Runs in VASP with SCAN0 are used to find the strain along [100] under uniaxial stress at which the minimum direct gap of HfS3 (P2_1/m) comes to 2.879 eV, to within 0.005 eV. Geometries come from an earlier relaxation with HSE06+D3. Calculations are limited to -3, -1.5, 0, +1.5 and +3 %.

A first run is made at 0 %. It gives 2.897 eV. Too high. The direction is not yet known, so a second run is made at -1.5 %. It gives 2.935 eV. Wrong direction. The next run is at +3 %, on the other side, and gives 2.857 eV. The last two runs, joined by a straight line, point to about +1.7 %. The run is made at +1.5 %, the nearest setting, and gives 2.878 eV. This is close enough, and the search ends.

The runs so far, listed in the order in which they were carried out.

```json
[
  {"strain (%)": 0, "minimum direct gap (eV)": 2.897},
  {"strain (%)": -1.5, "minimum direct gap (eV)": 2.935},
  {"strain (%)": 3, "minimum direct gap (eV)": 2.857},
  {"strain (%)": 1.5, "minimum direct gap (eV)": 2.878}
]
```